# Searching crystals of three elements for a given effective hole mass

Here 10 crystals of three elements are searched for an effective hole mass of 2.2 mₑ, within 0.1 mₑ. r2SCAN runs in the unnamed code take them one after another. Geometries were taken from PBE relaxations done before these calculations. Below, the minimum direct gap of each candidate, taken from earlier calculations.

| candidate | structure | minimum direct gap (eV) |
|---|---|---|
| Sc7AlN8 | C2/m | 1.52 |
| Ga2CdTe4 | I-4 | 1.48 |
| Hf3Si3N8 | Imm2 | 1.76 |
| Ga3As2P | Imm2 | 1.06 |
| MgZn3O4 | Cm | 1.68 |
| HfSiC2 | P3m1 | 1.52 |
| Al3As2P | Imm2 | 1.96 |
| K5LiS6 | Amm2 | 2.04 |
| OsAsP | Pmn2_1 | 1.18 |
| LuAl3O6 | R3 | 5.75 |

Among crystals of three elements, those with a larger minimum direct gap mostly have a larger effective hole mass, according to earlier results. The choice follows that.

The first candidate is Sc7AlN8. Its effective hole mass comes out as 0.4 mₑ.

To bring the value up, the next candidate has a larger minimum direct gap: LuAl3O6 (5.75 eV). It returns 2.5 mₑ.

Too high. A crystal with a smaller minimum direct gap comes next: K5LiS6, at 2.04 eV. It gives 2.2 mₑ.

This is the crystal that was looked for.